The task is to find a strain along [001] under uniaxial stress for Zn3Te2Se (I-4m2). At that strain along [001] under uniaxial stress, the volume per atom should be 27.634 Å³, within 0.010 Å³. Calculations with SevenNet-l3i5 in SevenNet answer this. The settings at which a calculation may be performed are restricted to -1.2, 0, +1.2 and +2.4 %.

The first run is at 0 %. It gives 27.515 Å³. So far the result was too low. It is known that stretching a crystal usually gives it more volume. That pointed to +1.2 % as the next setting. The run gave 27.590 Å³. A straight line through the last two runs reaches the target at about +1.9 %. The nearest available setting is +2.4 %. It gives 27.664 Å³. The available settings cannot reach 27.634 Å³. The target lies between the results of the neighbours +1.2 % and +2.4 %. Each result is outside the tolerance. The nearer one belongs to +2.4 %: 27.664 Å³. On a straight line, the target would be reached at about +1.9 %.